Finding the shear strain between [11-20] and [0001] that gives Nb5C6 (P6_3/mcm) its wanted mean nearest-neighbour distance

At which shear strain between [11-20] and [0001] does the mean nearest-neighbour distance of Nb5C6 (P6_3/mcm) reach 2.157 Å, within 0.003 Å? Calculations with r2SCAN in VASP answer this. Only the settings 0, +1.8, +3.6 and +5.4 % are available for a run, and the search stays within them.

The first run, at 0 %, gives 2.212 Å.

The search starts at the end of the available range, but the value there is too high. As a result, every remaining candidate lies on one side, and +1.8 % comes next. It yields 2.193 Å.

A straight line through the last two runs reaches the target at about +5.2 %. The nearest available setting is +5.4 %, and it gives 2.157 Å.

With this value inside the tolerance, no further run is needed.